Question: at what strain along [100] under uniaxial stress is the volume per atom of ZnCu7 (P2/m) equal to 12.23 Å³, within 0.01 Å³? Method: MACE-MPA-0 calculations with MACE. Only the settings -3, -2, -1 and 0 % are available for runs.

At 0 %, the first result is 12.27 Å³.

The current value is too high. Since stretching a crystal usually gives it more volume, we choose −2 %, and the result is 12.20 Å³.

Draw a straight line through the last two results: it hits the target near −1.1 %. The nearest setting we can use is −1 %, and it gives 12.23 Å³.

This meets the target within the tolerance, and the search ends.